**Share of In replaced by Sc and the band gap of YAl2InN4 (P3m1)**

Question: at which share of In replaced by Sc does the band gap of YAl2InN4 (P3m1) reach 3.98 eV, within 0.04 eV? Calculations with PBE0 in VASP answer it. The atomic positions and cells were relaxed with PBE before this step. Runs can be made only at 0, 33.3, 66.7 and 100 %. Settings in between cannot be run.

Start at 0 %. Result: 3.25 eV. A value that is too low at an end setting leaves one direction open. The search takes that direction. 33.3 % gives 3.68 eV. A straight line through the last two runs reaches the target at about 57 %. The nearest available setting is 66.7 %. It gives 3.84 eV. Draw a straight line through the last two results. It meets the target at roughly 96 %. Next run: 100 %, giving 3.99 eV. That meets the tolerance, and the search stops after four runs.